Si8GeSn3 (Cm): adjusting the share of Sn replaced by Pb to obtain a set lattice parameter a

Using PBE in SIESTA 5.4.2, we searched for the share of Sn replaced by Pb at which the lattice parameter a of Si8GeSn3 (Cm) came to 15.3586 Å, within 0.0100 Å. Runs were possible only at the settings 0, 33.3, 66.7 and 100 %, so the calculations were limited to these values.

The first run, at 33.3 %, gave 15.2995 Å.

The value was below the target. Since one run could not show the direction, a second run was made at 0 %, which gave 15.2308 Å.

A straight line through the last two runs reached the target at about 62 %. The nearest available setting was 66.7 %, which gave 15.3519 Å.

This met the target of 15.3586 Å within the tolerance, so the search was complete.